Target: an electron affinity of 5.074 eV, within 0.060 eV. Candidates: 13 films that contain phosphorus. I calculate them one by one with r2SCAN, in GPAW. All structures had been relaxed with PBEsol first. I start from the band gaps calculated earlier for each candidate.

```
candidate         crystal structure    film  band gap (eV)
Ga2AsP(100)                  Pmn2_1   3.9 Å            2.0
AlTlAsP(11-20)                 P3m1  10.3 Å            0.9
AlGaInP3(11-20)                P3m1   4.0 Å            2.3
BP(110)                 zinc blende  14.4 Å            0.6
AlGa2AsP2(11-20)               P3m1   7.8 Å            1.5
RbBa2PCl2(11-20)              P-6m2   8.9 Å            1.3
GaInSbP(11-20)                 P3m1   6.3 Å            0.9
GaInBP3(11-20)                 P3m1   7.5 Å            1.1
Al4GaP5(100)                   Imm2   7.7 Å            1.7
GaIn2P3(100)                  I-4m2   8.1 Å            1.4
ZnGaPS(11-20)                   R3m   7.6 Å            2.3
AlP(110)                zinc blende   5.8 Å            0.6
Ga2PN(11-20)                   P3m1   7.0 Å            1.5
```

For films that contain phosphorus, I know from earlier results that the electron affinity is mostly smaller when the band gap is larger. I pick candidates accordingly. Ga2AsP(100) comes first. It gives 3.656 eV. Too low a result was obtained, and the next candidate, GaInBP3(11-20), was picked for its smaller band gap of 1.1 eV. Its result is 4.200 eV. Below target. The next choice is BP(110), with a smaller band gap of 0.6 eV, giving 5.090 eV. This crystal meets the target. Done after three runs.